The task is to find a crystal with an ionisation energy of 4.94 eV, within 0.04 eV, among 11 films that contain indium. Calculations run one by one with PBEsol in GPAW 26.7.0. Relaxation of the structures preceded these runs and used PBE.

For each candidate, the band gap is already known from earlier calculations. The values are:

```
candidate         crystal structure                    film  band gap (eV)
GaInN2(100)                  Pmn2_1                   6.8 Å          0.893
InAs(110)               zinc blende                  13.1 Å          0.455
GaIn2SbP2(11-20)               P3m1                   6.4 Å          0.486
InGaZnO4(11-20)                 R3m                   5.0 Å          1.040
In3SbAsP(100)                  Imm2                   8.9 Å          0.604
Al2GaInP4(010)                   Cm                   7.9 Å          1.400
In2SbP(110)                       –  8 Å, Sb at the surface          0.597
AlGa2InP4(010)                   Cm                   5.9 Å          1.125
AlInSbAs(11-20)                 R3m                   8.8 Å          0.896
AlIn2As3(010)                    Cc                  12.8 Å          0.864
GaInSbAs(11-20)                P3m1                   4.4 Å          1.599
```

Earlier results for films that contain indium show a trend. Those with a larger band gap mostly have a higher ionisation energy. This guides the choice of the next candidate. The first candidate is GaInSbAs(11-20). Its ionisation energy comes out as 5.14 eV. Too high. So the next pick has a smaller band gap. Al2GaInP4(010), with 1.400 eV, gives 5.51 eV. Al2GaInP4(010) went the wrong way. So the band gap alone does not decide the result. The search continues. Because the value exceeds the target, InGaZnO4(11-20) is tried next, since its band gap of 1.040 eV is smaller. It returns 5.96 eV. The result for InGaZnO4(11-20) moved away from the target, against the rule of thumb. The band gap is not all that counts. The search goes on. Since we are above the target, we choose a crystal with a smaller band gap. InAs(110), at 0.455 eV, gives 4.89 eV. Linear estimate from the last two results: band gap of about 0.482 eV. Nearest remaining candidate: GaIn2SbP2(11-20), 0.486 eV. Result: 4.97 eV. This is the crystal the search was for. The search ends.